The task: find the share of Ge replaced by Si at which ZrGe2 (Cmcm) has a mean nearest-neighbour distance of 2.5809 Å, within 0.0040 Å. We calculate with PBEsol in GPAW. We restrict the search to 0, 25, 62.5, 75 and 100 %, since these are the only settings at which a run is possible.

Our first setting is 25 %. It gives 2.6384 Å.
The value lies above the target. A single run gives no direction, so we add a second run at 62.5 %, which gives 2.5920 Å.
A straight line through the last two runs reaches the target at about 71 %. The nearest available setting is 75 %, which gives 2.5811 Å.
This result meets the target within the tolerance, and the search ends.